## Finding a crystal with a given minimum direct gap among crystals of space group Imma

Which of 8 crystals of space group Imma has a minimum direct gap of 1.883 eV, within 0.100 eV? We calculate the minimum direct gap for one candidate at a time, with SCAN in VASP. We take the structures as relaxed with PBE.

The table gives the known mean atomic mass of each candidate.

\begin{tabular}{lr}
\hline
candidate & mean atomic mass (u) \\
\hline
SrZrO3 & 45.37 \\
LiBiI4 & 120.59 \\
SrHfO3 & 62.82 \\
MgSnO2 & 43.75 \\
HfSnS4 & 70.91 \\
GeSnO2 & 55.83 \\
AlInCdO4 & 45.46 \\
Ag2BrCl & 82.77 \\
\hline
\end{tabular}

We draw on earlier results for crystals of space group Imma. In these, a higher mean atomic mass mostly means a smaller minimum direct gap. That steers the choice.

HfSnS4 goes first. It gives 0.617 eV.

The value falls short. We choose AlInCdO4, whose mean atomic mass of 45.46 u is lower. The calculation yields 1.828 eV.

This is the crystal we are looking for, so the search ends.